### Finding the pressure that gives SiGe (P1) the right density

To settle which pressure yields a density of 4.49 g/cm³ for SiGe (P1), within 0.03 g/cm³, a series of AM05 calculations was run in SIESTA. Because runs can only be performed at 0, 2.5, 5 and 10 GPa, the question comes down to choosing among these settings.

At 0 GPa, the opening run comes out at 4.32 g/cm³.
So far the result is too low. Physics offers a guide here: pressure raises the density. Following that hint, the next run uses 2.5 GPa and yields 4.47 g/cm³.
That falls inside the tolerance, which brings the search to a close.